Target: ionisation energy of 5.235 eV, tolerance 0.080 eV, among 13 films that contain selenium. Ionisation energy is computed per candidate, using r2SCAN+D3(BJ)-ATM in the unnamed code. Earlier calculations supply mean nearest-neighbour distance for all candidates, listed below.

```
candidate,crystal structure,film,mean nearest-neighbour distance (Å)
SrAlGaSe4(100),P4/nbm,3.8 Å,2.5158
CuBSe2(110),I-42d,7.4 Å,2.1019
Sr3Ca3Ti6Se4O14(100),–,"8 Å, Se at the surface",2.0863
RuPSe(010),P2_1/c,5.9 Å,2.3064
Rb2Se(110),antifluorite,5.7 Å,3.3468
Bi2SeO6(110),Ccce,10.7 Å,1.8861
Zr5Si5Se4O16(001),–,"13 Å, Se at the surface",1.8099
Nb2Se3(010),P2_1/m,5.2 Å,2.5215
Na2Nb2SeO5(10-11),–,"9 Å, Se at the surface",2.0287
AlCuSe2(110),I-42d,4.0 Å,2.3363
InAgSe2(110),I-42d,10.7 Å,2.5705
In2AgAsSe2(100),I-4m2,4.3 Å,2.5449
ZnHg2Te2Se(010),–,"13 Å, Se at the surface",2.5958
```

For films that contain selenium, a larger mean nearest-neighbour distance has mostly gone with a lower ionisation energy in earlier results. That trend steers the selection.

First candidate: Sr3Ca3Ti6Se4O14(100). Ionisation energy: 7.046 eV.

Result too high. Next candidate ZnHg2Te2Se(010), mean nearest-neighbour distance 2.5958 Å, larger than before. Result 5.179 eV.

This crystal is the one the search was looking for.